Calculations with PBEsol in the unnamed code are made one candidate at a time to find which of 10 crystals that contain oxygen has an elastic constant C11 of 456.83 GPa, within 10.00 GPa.

Previously calculated values of volume per atom are as follows.

```
candidate                  volume per atom (Å³)
NaTaO3 (cubic perovskite)                12.282
LiTaO3 (cubic perovskite)                12.123
ZrO2 (P4_2/nmc)                          11.086
SnO2 (P4_2/nmc)                          11.398
MgCdO2 (P4/nmm)                          11.380
MgZn2O3 (P3m1)                           11.817
Sc3O (P6_322)                            17.270
AmRbO2F2 (R-3m)                          17.035
TiSiO4 (F-43m)                           20.540
CdSbO3 (R3)                              13.495
```

In earlier results for crystals that contain oxygen, the elastic constant C11 is mostly lower when the volume per atom is larger. This relation is used to select the next candidate.

1. The search starts with TiSiO4, which gives 139.45 GPa.
2. The value lies below the target, so NaTaO3, whose volume per atom is smaller at 12.282 Å³, is calculated next. It gives 471.84 GPa.
3. Too high. Moving to a larger volume per atom, the next candidate is CdSbO3 (13.495 Å³), with a result of 205.65 GPa.

Outcome of the screening: no match. Expected range of volume per atom, from the results and the search rule: 12.282 Å³ to 13.495 Å³. Untried candidates in that range: none. Closest computed value: 471.84 GPa, for NaTaO3.